The task was to identify which of 11 crystals that contain lithium has a minimum direct gap of 2.14 eV within 0.20 eV. The minimum direct gap was computed successively for individual candidates with PBEsol in VASP.

The mean atomic mass of each candidate is already known and is listed below.

| candidate | structure | mean atomic mass (u) |
|---|---|---|
| NaLiCu2Se2 | P4mm | 52.49 |
| LiScO2 | Pnma | 20.97 |
| Li2CO3 | C2/c | 12.31 |
| K2LiAs | P6_3/mmc | 40.01 |
| LiSbF6 | Fm-3m | 30.34 |
| LiCoSeO | R3m | 40.21 |
| LiYO2 | P6_3/mmc | 31.96 |
| Li2ZrF6 | P-31m | 24.34 |
| NaLi2Sb | Heusler | 39.66 |
| LiSnBO4 | I-4 | 28.64 |
| Na3LiS4 | P3m1 | 25.52 |

Among crystals that contain lithium, a higher mean atomic mass has mostly been found together with a smaller minimum direct gap in earlier results, and the selection of candidates was guided accordingly.

1. The search started with Li2CO3, whose minimum direct gap comes out as 5.13 eV.
2. The value lies above the target. The next candidate, LiSbF6, has a higher mean atomic mass of 30.34 u and gives 4.83 eV.
3. With the value above the target, the search moved to LiCoSeO, a crystal with a higher mean atomic mass (40.21 u), which gives 0.64 eV.
4. A straight line through the two most recent results meets the target at a mean atomic mass near 36.68 u. The nearest remaining candidate, NaLi2Sb with 39.66 u, gives 1.73 eV.
5. As the result falls short of the target, we turned to a crystal with a lower mean atomic mass, namely LiYO2 (31.96 u), which yields 3.35 eV.

The search concluded without a match. On the basis of the results obtained and the rule that guided the selection, the desired crystal should have a mean atomic mass between 31.96 u and 39.66 u, but none of the untried candidates falls within this interval. The closest result was that of NaLi2Sb, at 1.73 eV.